### Determination of the biaxial strain in the (100) plane at which Co5Ru (Amm2) attains a prescribed maximum atomic spin moment

The aim is to find the biaxial strain in the (100) plane that brings the maximum atomic spin moment of Co5Ru (Amm2) to 1.65 μB, within 0.01 μB. This is done by a sequence of calculations with PBEsol in GPAW. The settings open to calculation are restricted to -3, -1.5, 0, +1.5 and +3 %.

The starting point is 0 %, for which 1.71 μB is found. Because the value is too high and the direction of the required change is not yet known, a second calculation is performed at +3 %. The result is 1.75 μB. If the last two runs are joined by a straight line, the target is reached at about -4.5 %. The nearest setting that can be used is -3 %, where the value is 1.64 μB. This value lies within the tolerance of the target, so the search is concluded after three runs.